The task is to find, among 15 crystals of space group Imm2 that contain phosphorus, one with a density of states near the Fermi level of 0.55 states/eV per atom to within 0.03 states/eV per atom. Candidates are calculated one by one with PBE in VASP.

The following table gives, for each candidate, the mean nearest-neighbour distance as found in earlier calculations.

```
candidate,mean nearest-neighbour distance (Å)
Nb2AsP,2.57
TiVP2,2.43
Al3SbPN,2.23
In3SbPN,2.46
AlGaSbP3,2.45
Ga5Bi3P2,2.54
VMoP2,2.42
Ga3SbPN,2.27
Ta2AsP,2.56
HfVP2,2.47
Ga3Bi2P,2.53
TaNbP2,2.54
HfMoP2,2.51
GaSb2AsP2,2.58
VCrP2,2.35
```

In earlier results for crystals of space group Imm2 that contain phosphorus, those with a larger mean nearest-neighbour distance have mostly shown a lower density of states near the Fermi level. The search makes use of this.

Starting with TaNbP2, one obtains 0.18 states/eV per atom. The result falls short of the target. The next candidate is therefore VCrP2, whose mean nearest-neighbour distance is smaller at 2.35 Å, and it yields 0.62 states/eV per atom. Linear estimation from the last two results points to a mean nearest-neighbour distance near 2.38 Å. VMoP2, whose mean nearest-neighbour distance is 2.42 Å, is the closest left, and it gives 0.54 states/eV per atom. The result falls within the tolerance of the target, so this is the crystal being sought.